Using HSE06 in VASP 6.6.1, we search for the pressure at which the band gap of WS3 (P-42_1m) equals 1.14 eV within 0.02 eV. The crystal structures had been relaxed with PBE+D3(BJ) before these calculations. Keep in mind that runs exist for 0, 0.5, 1 and 2 GPa only.

The calculation at 0 GPa comes out at 1.39 eV. With 0.5 GPa, the next run gives 1.24 eV. This is the only direction left, because the first run used the last setting at one end of the range and its value was too high. A linear estimate based on the last two runs points to about 0.83 GPa. We take the nearest available setting, 1 GPa, which gives 1.14 eV. This is within the tolerance, so the search ends here.